## Finding the strain along [1-100] under uniaxial stress that gives GaP (wurtzite) a target band gap

We want to find the strain along [1-100] under uniaxial stress that brings the band gap of GaP (wurtzite) to 2.10 eV, give or take 0.01 eV, using HSE06@PBE in GPAW 26.7.0. Before these calculations, all structures had been relaxed with PBEsol. Runs can be done at 0, +0.5, +1 and +1.5 %, but not at any setting in between or beyond.

We start at 0 % and get 2.16 eV. The first run used the setting at one end of the range, and its value came out too high. That leaves only settings on one side, so the next run uses +1 %. It gives 2.05 eV. A straight line through the last two runs reaches the target at about +0.55 %. The nearest available setting is +0.5 %, which gives 2.10 eV. That is close enough to the target of 2.10 eV, so the search ends after three runs.